### Finding the pressure at which Co3Cu5 (P-6m2) reaches a chosen density

The question here is at which pressure the density of Co3Cu5 (P-6m2) reaches 8.42 g/cm³, within 0.04 g/cm³. Calculations with SevenNet-0 in SevenNet 0.13.0 answer it. Since the calculations can only be done at 0, 4, 8 and 12 GPa, the question really comes down to which of these settings gets closest.

At 12 GPa, the starting point, the result is 8.72 g/cm³.

The current result is too high, and pressure raises the density. Putting those two together, the next setting to try was 8 GPa. It gave 8.54 g/cm³.

Drawing a straight line through the last two results puts the target at roughly 5.3 GPa. The closest setting I could use is 4 GPa, and it gives 8.34 g/cm³.

Between 4 GPa and 8 GPa there is no setting left to try, and neither result is within the tolerance of the target. The target, 8.42 g/cm³, lies between them. The nearest result is that of 4 GPa, 8.34 g/cm³, and a linear interpolation puts the crossing at about 5.6 GPa.